Question: which of 9 crystals of the CsCl type has a density of 9.019 g/cm³, within 0.200 g/cm³? The density is calculated with revPBE+D3(BJ) in VASP 6.6.1, one candidate at a time.

Known mean atomic mass of the candidates:

| candidate | mean atomic mass (u) |
|---|---|
| PbSe | 143.09 |
| NaCl | 29.22 |
| PbS | 119.63 |
| AlFe | 41.41 |
| SiO | 22.04 |
| PbTe | 167.40 |
| WS | 107.95 |
| HoSe | 121.95 |
| TiAl | 37.42 |

Earlier results for crystals of the CsCl type show that those with a higher mean atomic mass mostly have a higher density. This guides the choice of candidates. Starting with PbSe gives 9.340 g/cm³. This is too high, so a crystal with a lower mean atomic mass is next: HoSe, with a mean atomic mass of 121.95 u. It gives 9.057 g/cm³. This meets the target within the tolerance, and the search among the crystals ends here.